Our goal is a substitution energy of 5.1 eV, within 0.2 eV, among 9 chlorine-doped crystals. We run HSE06 in the unnamed plane-wave code on one candidate at a time.

We start from the distance to the site's neighbours of each candidate, which earlier calculations provide. The table shows the values.

```
candidate   crystal structure                      defect  mean distance to neighbours (Å)
Mg2GaCuSe4              I-42m  Cl-doped, cell of 40 atoms                           2.7220
Ti5Se4                   I4/m  Cl-doped, cell of 27 atoms                           2.5646
CuAsS                    Pnma  Cl-doped, cell of 24 atoms                           2.5465
CuPN2                   I-42d  Cl-doped, cell of 32 atoms                           2.1600
CdHg2Se2S              Cmc2_1  Cl-doped, cell of 36 atoms                           2.9085
CdGeP2                  I-42d  Cl-doped, cell of 32 atoms                           2.7775
Zr4O                      R-3  Cl-doped, cell of 30 atoms                           2.4493
NbS                 NiAs type  Cl-doped, cell of 36 atoms                           2.6737
Cu2GeS3                  Imm2  Cl-doped, cell of 30 atoms                           2.6595
```

Earlier results for chlorine-doped crystals show that those with a larger distance to the site's neighbours mostly have a lower substitution energy. We use this to guide the choice.

The first candidate is Cl-doped CdGeP2, and its substitution energy comes out as 0.4 eV.

The value is below the target, so we go to a smaller distance to the site's neighbours. Cl-doped CuPN2, with 2.1600 Å, gives 5.1 eV.

That matches the target within the tolerance, and the search ends with this crystal.